At which biaxial strain in the (100) plane does the volume per atom of Ga2In2Sb3As (Pm) reach 28.39 Å³, within 0.06 Å³? I answer this with LDA calculations in CP2K 2026.2. In this workflow I am limited to the settings -3, -2, -1 and 0 %.

The first run, at 0 %, gives 29.23 Å³. At this point the result was too high. It is known that stretching a crystal usually gives it more volume, so the next run used -2 % and gave 28.41 Å³. That is within the tolerance, so the search stops here.